At which biaxial strain in the (010) plane does the mean nearest-neighbour distance of Sn3Sb2Te6 (C2/m) reach 3.0508 Å, within 0.0005 Å? Calculations with PET-OMAD-S in UPET 0.3.1 are used to find out. Runs can be done only at 0, +0.5, +1 and +1.5 %, and at no other settings.

At +1.5 %, the first result is 3.0540 Å. +0.5 % comes next, because the value is too high and stretching a crystal usually moves its atoms apart. This run gives 3.0495 Å.

A linear estimate from the last two runs points to about +0.79 %. The closest setting we can use is +1 %, and it gives 3.0518 Å. Between +0.5 % and +1 %, two adjacent settings, the result passes 3.0508 Å, yet neither one lands within tolerance. The nearest is +1 %, giving 3.0518 Å. A linear estimate places the crossing near +0.78 %.